We want the biaxial strain in the (001) plane at which PHF2 (P2_12_12_1) has a minimum direct gap of 3.37 eV, to within 0.01 eV, and we find it with r2SCAN+D3(BJ) calculations in VASP. Only -2.25, -1.5, -0.75 and 0 % are available as settings for the runs.

We start at 0 % and get 3.44 eV.

The opening run sat at one end of the range of settings, and its value was too high. With only one direction left to explore, we move to −0.75 %, which produces 3.37 eV. This meets the target of 3.37 eV within the tolerance, so no further runs are needed. In all, the search took two runs.